## Biaxial strain in the (0001) plane required for a target band gap in ZnSiO3 (R32)

This section finds, by HSE06@PBE calculations in GPAW, the biaxial strain in the (0001) plane at which the band gap of ZnSiO3 (R32) comes within 0.03 eV of 5.27 eV. Structures: relaxed with PBEsol prior to the calculations reported here. Calculations are available only at -1, 0, +1 and +2 %.

An initial calculation at +2 % gives 4.90 eV. Run 1 was placed at a boundary setting and returned a value below the target. All remaining candidates lie on one side of it. The next run, at +1 %, returned 5.09 eV. The straight line through the previous two results meets the target at roughly +0.1 %, so the next run is at 0 %, the closest setting available. It gives 5.27 eV. The deviation from the target 5.27 eV is within the tolerance, so the search stops here.